# Target volume per atom within crystals of space group Pnma

Sought among 11 crystals of space group Pnma: a volume per atom of 26.876 Å³, within 0.700 Å³. Candidates are calculated one at a time with r2SCAN in the unnamed plane-wave code. Mean atomic mass, already known, for each candidate:

| candidate | mean atomic mass (u) |
|---|---|
| YTa3O9 | 60 |
| CsSrBr3 | 92 |
| RhGe | 88 |
| SrMgO2 | 36 |
| BiIO | 117 |
| MoAs | 85 |
| Bi2Se3 | 131 |
| TiNiSi | 45 |
| CrHO2 | 21 |
| LaLuSe3 | 110 |
| SrHgO2 | 80 |

Among crystals of space group Pnma, those with a higher mean atomic mass have mostly had a larger volume per atom in earlier results, which guides the search.

Candidate 1 is Bi2Se3, with a volume per atom of 29.727 Å³.

Above the target, so a lower mean atomic mass is tried next. BiIO, at 117 u, gives 26.633 Å³.

Close enough to 26.876 Å³, so this is the crystal sought.